### Dependence of the band gap of K2PdC2 (P-3m1) on biaxial strain in the (10-10) plane

The search described here concerns the biaxial strain in the (10-10) plane at which the band gap of K2PdC2 (P-3m1) attains 1.281 eV, allowing a deviation of 0.006 eV. It relies on calculations with PBEsol, run in VASP. Only the settings -2.25, -1.5, -0.75 and 0 % are accessible to calculation.

The starting point is -1.5 %, which gives 1.244 eV. The value falls short of the target, but one run gives no indication of the direction to take. A second run at -2.25 % gives 1.204 eV. The last two runs, joined by a straight line, indicate the target at roughly -0.81 %. The closest setting that can be used is -0.75 %, where the result is 1.280 eV. With this result the target of 1.281 eV is met within the tolerance, and the search is complete.